### Band gap of CdSnF6 (R-3) as a function of biaxial strain in the (0001) plane

The question addressed here is at which biaxial strain in the (0001) plane the band gap of CdSnF6 (R-3) comes to 3.751 eV within 0.004 eV. Calculations with PBEsol+D3(BJ) in GPAW 26.7.0 provide the answer. The calculations start from structures that had already been relaxed with PBE. Calculations are available only at the settings 0, +1.5, +3 and +4.5 %.

At 0 %, the initial run gives 3.763 eV.
The value from the first run, made at the end of the available range, is too high. The search accordingly moves to the settings that remain on one side, beginning with +1.5 %, which gives 3.750 eV.
This satisfies the tolerance, which concludes the search.
Between the calculated points, the exact target of 3.751 eV corresponds to roughly +1.38 %.